At which biaxial strain in the (110) plane does the volume per atom of BaTiO3 (cubic perovskite) reach 13.381 Å³, within 0.020 Å³? Calculations with PBE in SIESTA answer this. The available settings are limited to -0.75, 0, +0.75 and +1.5 %.

A first calculation at 0 % yields 13.083 Å³. It is known that stretching a crystal usually gives it more volume. The value so far being too low, +0.75 % was chosen next and gave 13.231 Å³. A straight line through the last two runs reaches the target at about +1.51 %. The nearest available setting, +1.5 %, gives 13.379 Å³. This lies within the tolerance of the target, so the search ends.